## Biaxial strain in the (110) plane required for a target band gap in B4SbP3 (P-43m)

Question: at which biaxial strain in the (110) plane does the band gap of B4SbP3 (P-43m) reach 0.745 eV, within 0.010 eV? The answer is obtained from PBE calculations in VASP. Calculations are available only at 0, +1, +2 and +3 %.

The first run, at 0 %, gives 0.919 eV.

The value from the first run, taken at the outermost setting, was too high. This left one side of the range open, and +2 % was tried next, with the result 0.744 eV. This satisfies the tolerance for the target value 0.745 eV, and the search ends after two runs.